We look for the strain along [1-100] under uniaxial stress that brings the transverse strain of Ti (P6/mmm) to -0.14 %, to within 0.03 %, with PBEsol calculations run in the unnamed code. Calculations are limited to the settings -1, -0.5, +0.5 and +1 %.

At +1 %, the first result is -0.26 %. The value so far is too low. Since a crystal that is stretched in one direction usually shrinks across it, the next setting is -0.5 %, which gives 0.13 %. A straight line through the last two runs reaches the target near +0.54 %. The nearest available setting is +0.5 %, which gives -0.13 %. The result is close enough to -0.14 %, and the search ends here.